We look for a crystal among 15 crystals that contain zinc with a band gap of 2.01 eV. A result within 0.08 eV counts. Each candidate is calculated on its own with PW91 in GPAW 26.7.0. Before these calculations, the structures had been relaxed with a different method, LDA.

The mean atomic mass of each candidate is already known. It is listed below.

| candidate | structure | mean atomic mass (u) |
|---|---|---|
| Zn2Cd2TeSe3 | R3m | 90 |
| MgZnO2 | Cmmm | 30 |
| Zn2GeS4 | I-42m | 47 |
| ZnIn2SiO6 | I4/m | 42 |
| ZnCdHgS3 | Imm2 | 79 |
| ZnSnP2 | Pmn2_1 | 62 |
| ZnCdSe2 | R3m | 84 |
| Zn2GeSe2S2 | Fmm2 | 61 |
| ZnCdHgSe3 | Imm2 | 103 |
| MgZnO2 | C2/m | 30 |
| MgZn4CdO6 | R3 | 41 |
| Zn6TeSe5 | R3 | 76 |
| Zn4CdSnO6 | R3 | 49 |
| ZnSiN2 | R3m | 30 |
| Zn2Cd2Te3Se | R3m | 102 |

I used a trend from earlier results for crystals that contain zinc. In these, a higher mean atomic mass mostly comes with a smaller band gap.

1. The search begins with Zn2GeS4. Its band gap is 2.48 eV.
2. The result is above the target. The next candidate should have a higher mean atomic mass. We choose ZnSnP2, at 62 u. It gives 0.36 eV.
3. A straight line through the last two results puts the target at a mean atomic mass of about 50 u. Of the crystals left, Zn4CdSnO6 comes closest, at 49 u. It gives 1.61 eV.

At this point no candidate is left to try in the expected range. The search rule and the earlier results put the mean atomic mass of the wanted crystal between 47 u and 49 u. The closest we found was Zn4CdSnO6, at 1.61 eV. The search ends without a crystal that fits.